Task: which of 10 crystals that contain barium has an effective hole mass of 0.921 mₑ, within 0.080 mₑ? We calculate the effective hole mass with LDA in GPAW, one candidate at a time. The crystal structures were relaxed beforehand with another method, r2SCAN.

Earlier calculations provide one more number per candidate, the band gap. See the table.

```
candidate  structure  band gap (eV)
BaZrAl2O6      I-42m          2.938
CsBaBr3         Pnma          4.019
BaAu2O2     I4_1/amd          1.507
BaHfAs2O8      P-3m1          3.830
BaGe2O5          P-1          2.108
BaLi2O2     I4_1/amd          2.733
BaHfSb2O8      P-3m1          2.397
BaAg2O2     I4_1/amd          1.756
Ba2ZrSnO6     P4/mmm          2.196
BaCu2O2     I4_1/amd          1.341
```

This rule holds for crystals that contain barium in earlier results: if the band gap is larger, the effective hole mass is mostly larger too. It guides the search.

We start with CsBaBr3. Its effective hole mass comes out as 1.519 mₑ.

Too high. We move to a smaller band gap and choose BaZrAl2O6, whose band gap is 2.938 eV. The result is 0.970 mₑ.

This value is close enough to 0.921 mₑ. We have found our crystal.